The question considered here is which of 11 films that contain indium has a work function of 4.559 eV, within 0.040 eV. The work function is calculated for one candidate at a time with PBE in VASP. Earlier calculations provide the mean nearest-neighbour distance for every candidate. These values are given in the following table.

```
candidate        crystal structure                     film  mean nearest-neighbour distance (Å)
InPb(11-20)                   R-3m                   14.0 Å                                3.320
In3As2N(110)                     –   13 Å, N at the surface                                2.434
ZnInNiSb(11-20)               P3m1                    6.4 Å                                2.556
InTl(10-10)                   R-3m                    5.0 Å                                3.287
Al2InN3(10-10)               P-3m1                    5.2 Å                                1.901
In2Ni(101)                  I4/mcm                   10.5 Å                                2.649
YSc2In2N5(100)                C2/m                   14.2 Å                                2.227
In2Ni3Sb2(001)                C2/m                    5.1 Å                                2.540
AlInPt(110)           half-Heusler                    6.6 Å                                2.631
In3Pb2Te5(110)                   –  11 Å, Pb at the surface                                3.076
InAuPdPt(110)                 Pmm2                    4.8 Å                                2.811
```

The selection is guided by a trend found earlier for films that contain indium: those with a larger mean nearest-neighbour distance tend to have a smaller work function.

For In3Pb2Te5(110), the first candidate, the calculation yields 3.958 eV. As the result falls short of the target, the next candidate should have a smaller mean nearest-neighbour distance. In3As2N(110), with 2.434 Å, gives 4.556 eV. This crystal is the one sought, and the search concludes after two runs.